Which of the 15 crystals of space group R-3m has a formation energy of -2.22 eV/atom, to within 0.09 eV/atom? Calculations with LDA in SIESTA 5.4.2 answer this, taking one candidate at a time. Values of mean nearest-neighbour distance for the candidates, from earlier calculations:

```
candidate  mean nearest-neighbour distance (Å)
YGaN2                                    2.236
GaS                                      2.330
NbAl                                     2.857
SrZrN2                                   2.339
SnBi2Te4                                 3.090
Zr4NbN5                                  2.243
TiCu                                     2.606
TaS2                                     2.443
ScAlN2                                   2.096
CdPb3S4                                  2.848
AgSbSe2                                  2.789
AuIrS2                                   2.306
CaSi2                                    2.605
TaGe                                     2.674
Zr4HfN5                                  2.251
```

Among crystals of space group R-3m, a larger mean nearest-neighbour distance has in earlier results mostly gone with a higher formation energy. The choice of candidates follows this rule.

The first run, on CdPb3S4, yields -0.69 eV/atom. The value is above the target, which calls for a smaller mean nearest-neighbour distance. SrZrN2, at 2.339 Å, gives -1.98 eV/atom. A linear estimate gives about 2.244 Å for the mean nearest-neighbour distance required. Among the candidates not yet calculated, Zr4NbN5 is closest at 2.243 Å. Its result is -2.26 eV/atom. This crystal is the one sought, and the search ends after three runs.